Which of 11 crystals that contain antimony has an effective hole mass of 1.6 mₑ, within 0.1 mₑ? We calculated the effective hole mass with WC in FLEUR MaX-R8.1, one candidate at a time. Prior to these calculations, the geometries were relaxed with PBE. Values of the band gap from earlier calculations are collected for all candidates in the following table.

```
candidate              band gap (eV)
Al4Sb3As (P-43m)                 0.7
ZrCoSb (half-Heusler)            1.1
ScSbO4 (Cmmm)                    1.4
ScBiSb2Te4Se2 (Pm)               0.7
Al4SbAs3 (P-43m)                 0.7
K2CuSb (Cmcm)                    1.1
Pb2SbBr (P3m1)                   0.4
Al2SbP (R3m)                     0.3
K2LiSb (Cmcm)                    0.8
Sr4Sb2O (I4/mmm)                 1.0
Pb2SbCl (P3m1)                   0.4
```

Among crystals that contain antimony, a larger band gap has mostly been found together with a larger effective hole mass in earlier results, and the selection of candidates was guided accordingly. The first candidate, ZrCoSb, gives an effective hole mass of 1.3 mₑ. To raise the result, we selected a crystal with a larger band gap: ScSbO4, at 1.4 eV. Its calculation yields 1.6 mₑ. As this value matches the target within the tolerance, the search ends with this crystal, after two runs in total.